Choosing from crystals that contain cadmium on the basis of minimum direct gap

Candidates are drawn from 10 crystals that contain cadmium, and for each in turn the minimum direct gap is calculated with PBEsol in VASP. The aim is a value of 1.540 eV, within 0.100 eV. The mean nearest-neighbour distance of each candidate is known from earlier calculations and is listed below.

| candidate | structure | mean nearest-neighbour distance (Å) |
|---|---|---|
| CaZn2Cd3S6 | P3m1 | 2.44 |
| LiCdPO4 | Pnma | 1.73 |
| CdPbTe2 | P-4m2 | 2.90 |
| CdPb4SeS4 | Cm | 2.83 |
| CaCdS2O8 | Amm2 | 1.62 |
| Zn4CdSe3S2 | R3m | 2.39 |
| Cd4TeS3 | Cm | 2.56 |
| Li4CdP2 | R-3m | 2.47 |
| CdHgO2 | R-3m | 2.07 |
| KCdAs | P4/nmm | 2.99 |

Within crystals that contain cadmium, earlier work shows that a smaller minimum direct gap is mostly found together with a larger mean nearest-neighbour distance, and candidates are chosen accordingly. The search begins with CdHgO2, which gives 0.329 eV. The value lies below the target, so CaCdS2O8, whose mean nearest-neighbour distance of 1.62 Å is smaller, is calculated next, giving 4.062 eV. The value lies above the target, so LiCdPO4, whose mean nearest-neighbour distance of 1.73 Å is larger, is calculated next, giving 3.316 eV. Outcome: no match found. The results gathered, taken together with the rule that steered the search, place the mean nearest-neighbour distance of the wanted crystal between 1.73 Å and 2.07 Å. No remaining candidate has a mean nearest-neighbour distance in that interval. Closest result: CdHgO2, with 0.329 eV.